Which of 8 crystals of three elements has a density of 2.844 g/cm³, within 0.100 g/cm³? We calculate the density for one candidate at a time with r2SCAN+rVV10 in the unnamed plane-wave code. For all candidates, the mean atomic mass is known in advance:

| candidate | mean atomic mass (u) |
|---|---|
| Ga2Fe2Te5 (P-3m1) | 98.8 |
| Ge3N2O3 (Cmcm) | 36.7 |
| Ba3Sc2O6 (I4/mmm) | 54.4 |
| La2Zr2O7 (Fd-3m) | 52.0 |
| Ba3SrO4 (Pm-3m) | 70.5 |
| ReWS6 (P4/m) | 70.3 |
| Mg3BeC8 (Immm) | 14.8 |
| LiNbO3 (R3c) | 29.6 |

The choice follows a trend seen in earlier results for crystals of three elements. When the mean atomic mass is higher, the density is mostly higher too.

The first candidate is La2Zr2O7. Its density comes out as 6.059 g/cm³. Above the target, so we move to a lower mean atomic mass. Mg3BeC8 has 14.8 u and gives 2.080 g/cm³. Linear estimate: a mean atomic mass of about 21.9 u. Nearest remaining candidate: LiNbO3 (29.6 u). Result: 4.695 g/cm³. No crystal was found. The mean atomic mass of the wanted crystal is expected to lie between 14.8 u and 29.6 u, given the results and the rule that guided the search. None of the remaining candidates falls there. The nearest value came from Mg3BeC8: 2.080 g/cm³. The search used three runs in total.